### Target Young's modulus among crystals that contain aluminium

Among 11 crystals that contain aluminium, we look for one with a Young's modulus of 69.7 GPa within 9.0 GPa. The Young's modulus is calculated for one candidate at a time with PET-OMat-S in UPET 0.3.1.

Earlier calculations provide the formation energy for every candidate. The following table collects these values.

```
candidate           formation energy (eV/atom)
AlGa3In2N6 (Pm)                         -0.410
Ti6AlGaC2 (P4/mmm)                      -0.639
Y3Al4N7 (C2/m)                          -1.303
Al4NiIr2Ru (Pmmm)                       -0.843
BaEuAl8 (Cmmm)                          -0.261
Al8Co3Ru5 (Pmmm)                        -0.614
AlIn5P6 (Pm)                            -0.289
Sc4AlInN6 (Pm)                          -1.404
Al4CdAs4Se (R3m)                        -0.497
Sc4AlInOs2 (Pmmm)                       -0.510
AlGaInSbAs2 (Pmm2)                      -0.236
```

Earlier results are available for crystals that contain aluminium. They show that the Young's modulus mostly falls as the formation energy rises, so a higher formation energy points to a lower Young's modulus. This guides the selection.

Starting with Y3Al4N7, the result is 236.8 GPa. This result is too high, so the next candidate should have a higher formation energy. It is Al8Co3Ru5, with a formation energy of -0.614 eV/atom, and gives 254.2 GPa. The value for Al8Co3Ru5 went the wrong way. This shows that the formation energy is not the only factor. Since the value is too high, AlGaInSbAs2 is taken next for its higher formation energy of -0.236 eV/atom. The result is 73.2 GPa. This crystal is the one that was sought. Its value matches the target of 69.7 GPa within the tolerance.